To find the biaxial strain in the (001) plane that brings the density of SiGe2Sn3N8 (Pm) to 5.52 g/cm³ (within 0.01 g/cm³), a series of PBEsol calculations was run in VASP. Runs are available only at -2, -1, 0, +1 and +2 %.

First, at 0 %: 5.41 g/cm³. So far the value is too low, and stretching a crystal usually lowers its density. On that basis -1 % is next. Outcome: 5.46 g/cm³.

From the last two points, a linear estimate places the target at about -2.2 %. The run at -2 %, the closest setting, returns 5.52 g/cm³. Since this is within tolerance, the search ends after three runs.